This run series determines the pressure at which the mean nearest-neighbour distance of BaZrAl4Au4 (P4mm) reaches 2.6618 Å, within 0.0030 Å. Each run is a PBE calculation in VASP 6.6.1. The available settings are limited to 0, 2, 4, 6 and 8 GPa.

The starting setting is 6 GPa. The calculated value there is 2.6484 Å. The current value is too low. It is known that pressure usually brings the atoms closer together. The search therefore moves to 2 GPa, which gives 2.6774 Å. The last two results define a straight line. This line meets the target at about 4.2 GPa. The next run uses the nearest setting, 4 GPa, and gives 2.6622 Å. The target of 2.6618 Å is reached within the tolerance. The search stops after three runs.